### Mean nearest-neighbour distance of Si (diamond) as a function of share of Si replaced by Sn

Calculations with PBE, carried out in GPAW, are used to find the share of Si replaced by Sn that brings the mean nearest-neighbour distance of Si (diamond) to 2.391 Å, within 0.009 Å. Runs exist for 0, 12.5, 62.5, 75 and 100 % only.

The first run, at 62.5 %, gives 2.671 Å. Too high, and with only one point the trend is unknown. A run at 0 % gives 2.371 Å. With the target bracketed by 0 % and 62.5 %, a run at 12.5 % follows and yields 2.415 Å. The search ends without a match. The target of 2.391 Å falls between the results for 0 % and 12.5 %, two neighbouring settings, and neither is within the tolerance. 0 % is closer, with 2.371 Å, and a straight line between the results meets the target at about 6 %.